## Sb2Te3 (R-3m): mean nearest-neighbour distance controlled by shear strain between [1-100] and [11-20]

The aim was to find the shear strain between [1-100] and [11-20] for which the mean nearest-neighbour distance of Sb2Te3 (R-3m) equals 3.013 Å within 0.001 Å. All runs used r2SCAN+D3(BJ) in the unnamed plane-wave code. Calculations are available only at the following settings: 0, +1.2, +2.4 and +3.6 %.

The search started at 0 % with a result of 3.030 Å. A value above the target at the limiting setting restricted the search to the settings on the opposite side. Accordingly, +2.4 % was chosen for the second run, and it gave 3.019 Å.

The straight line through the last two points meets the target at roughly +3.7 %. We therefore ran +3.6 %, the nearest available setting, and obtained 3.013 Å. This agrees with the target of 3.013 Å within the tolerance, and the search ends after three runs.